**Finding the strain along [001] under uniaxial stress at which Cd2WMoO8 (P2) has the desired band gap**

Calculations with PBE, run in CP2K, are used to find the strain along [001] under uniaxial stress that gives Cd2WMoO8 (P2) a band gap of 2.392 eV within 0.007 eV. Runs can be carried out at the following settings only: -2.4, -1.2, 0, +1.2 and +2.4 %.

A first run is made at 0 %. It gives 2.472 eV.

Too high. With one run only, the direction is unclear, and a second run at +1.2 % is made. It yields 2.437 eV.

Drawing a straight line through the last two results places the target at about +2.7 %. The run is made at +2.4 %, the nearest setting, and gives 2.393 eV.

The target is 2.392 eV, and this result falls within the tolerance. The search ends after three runs.